The question for this part of the work was which of 11 crystals of space group R3m reaches a transverse speed of sound of 3.003 km/s, within 0.100 km/s. We answered it with PET-OMAD-S calculations in UPET, one candidate after another.

For each candidate we already had the mean atomic mass, as shown in the following table.

```
candidate   mean atomic mass (u)
TiRuCN                     43.74
GaAl3As4                   56.29
ZnHgSe2                   105.98
GaInN2                     53.14
Ga3InBi3P                 122.74
LiAlPI                     47.95
Ge11Pb3                   101.47
YSc3In3N7                  47.59
ScNbCS                     45.48
Sc2Al2GaN5                 28.36
In2PN                      68.66
```

Earlier results for crystals of space group R3m show that those with a higher mean atomic mass mostly have a lower transverse speed of sound, and this was used to guide the choice of candidates.

1. The first candidate was Sc2Al2GaN5, whose transverse speed of sound came out as 4.153 km/s.
2. Since the value lay above the target, the next candidate was GaAl3As4, which has a higher mean atomic mass of 56.29 u, and its calculation returned 2.981 km/s.

This brought the search to an end after two runs: GaAl3As4 gives 2.981 km/s, as close to 3.003 km/s as required.